We want the biaxial strain in the (11-20) plane that brings the minimum direct gap of LiO (P6_3/mmc) to 4.340 eV, to within 0.010 eV. Calculations with GLLB-SC in GPAW 26.7.0 are used to find it. The crystal structures were relaxed beforehand with PBEsol, a different method from the one used for these values. Runs are limited to -3, -1.5, 0, +1.5 and +3 %, and no other setting can be chosen.

At -1.5 %, the first calculation gives 4.457 eV. This is above the target, and one run does not show which way to go, so a second run is made at +1.5 %. It gives 4.333 eV.

The result is within the tolerance, which ends the search. Exactly 4.340 eV would correspond to about +1.33 %, interpolated between the runs.